For GeS2 (single layer), the aim is an ionisation energy of 5.574 eV, within 0.008 eV, and the strain along the line at right angles to a shortest lattice vector under uniaxial stress needed for it is sought through calculations with PBEsol in GPAW. Runs could be performed at -1.5, 0, +1.5 and +3 % and at no other settings.

A first calculation at +3 % gives 5.613 eV.

With the first run placed at the extreme end of the range and its result too high, the search could only move in one direction. 0 % was therefore tried next, giving 5.577 eV. Since this is within the tolerance of the target value, the search was complete after two runs.